The task is to find the number of layers at which CdCl2 (R-3m) has a minimum direct gap of 3.94 eV, to within 0.02 eV. The answer is sought through PBE+D3(BJ) calculations in VASP. The settings open to calculation are restricted to 1, 2, 3 and 5 layers.

The initial run is made at 3 layers and gives 3.67 eV.

This is too low, and a single run cannot show which way to move, so a second run is made at 1 layer. It gives 3.95 eV.

The result meets the target within the tolerance, and the search stops here, after two runs.